Tuning the minimum direct gap of MgZnO2 (Pmn2_1) by thickness of a film with (100) faces

The target is a minimum direct gap of 2.213 eV for MgZnO2 (Pmn2_1), with a tolerance of 0.008 eV. The setting varied is thickness of a film with (100) faces, and each point is calculated with PBE in CP2K. No settings other than 5, 6.6, 8.3 and 9.9 Å can be run.

Starting from 6.6 Å gives 2.180 eV. The result falls short of the target. A run at 9.9 Å shows which way to move, giving 2.051 eV.

The last step went the wrong way, so the next run is at 5 Å, on the other side. It gives 2.208 eV. This meets the target within the tolerance, which ends the search.